Setting the volume per atom of AlGa2As3 (P3m1) through the biaxial strain in the (0001) plane

Using GFN1-xTB in tblite, I looked for the biaxial strain in the (0001) plane that brings the volume per atom of AlGa2As3 (P3m1) to 23.8 Å³, to within 0.1 Å³. Keep in mind that we can run it at -1.5, 0, +1.5 and +3 %, and at no other setting.

I started at 0 %, which gave 23.2 Å³. The value so far is too low. Since stretching a crystal usually gives it more volume, the next setting belongs on the side that corrects this, so I tried +1.5 %, which gives 23.7 Å³. This result is close enough to 23.8 Å³, so no further runs are needed. The search took two runs in total.